The task is to find the biaxial strain in the (001) plane that gives ScInSe3 (I-4m2) a density of 5.341 g/cm³, to within 0.020 g/cm³. The density is calculated with PBEsol in VASP. Only the settings -3, -1.5, 0, +1.5 and +3 % can be computed.

The search starts at 0 %, where the value is 5.105 g/cm³.

At this stage the value is too low. Because stretching a crystal usually lowers its density, the search moves to -3 %. The result is 5.346 g/cm³.

With this result the target is met within the tolerance. In total the search took two runs.